# Searching crystals that contain titanium for a wanted maximum zone-centre phonon frequency without LO shift

Question: which of these 16 crystals that contain titanium reaches a maximum zone-centre phonon frequency without LO shift of 1170.3 cm⁻¹, within 20.0 cm⁻¹? We answer it with SevenNet-l3i5 in SevenNet, one candidate per run. Earlier calculations give the mean nearest-neighbour distance of each candidate. The table lists them.

```
candidate,mean nearest-neighbour distance (Å)
BaTiTe3 (P3m1),2.9997
Ti2Se2O (P-6m2),2.3321
Hf2TiNbO8 (Cm),2.0288
Ti3Nb3Si2C4 (P3m1),2.2505
TiAlPtRu (P4mm),2.6226
Sr3Ti2SnO9 (P4/mmm),2.1406
ZrTi2N (Cmmm),2.1370
Ti2Ta5SiC6 (R3m),2.2332
TiAl (P-3m1),2.7972
HfTi2C3 (C2/m),2.1950
Ti2InS4I (P4/mmm),2.4954
TiWGe (I4mm),2.6677
Hf2TiMoSi4 (Pm),2.5234
Zr4Ti4Ag3Au (I4mm),2.8737
Ti3CO8 (P3m1),1.6257
Ti2VWSi4 (Pmm2),2.5659
```

We use a trend from earlier results. In crystals that contain titanium, a larger mean nearest-neighbour distance usually comes with a lower maximum zone-centre phonon frequency without LO shift. Candidate 1 is HfTi2C3. We get a maximum zone-centre phonon frequency without LO shift of 741.3 cm⁻¹. Too low. We move to a smaller mean nearest-neighbour distance and choose Ti3CO8, whose mean nearest-neighbour distance is 1.6257 Å. The result is 1179.8 cm⁻¹. This value is close enough to 1170.3 cm⁻¹. We have found our crystal.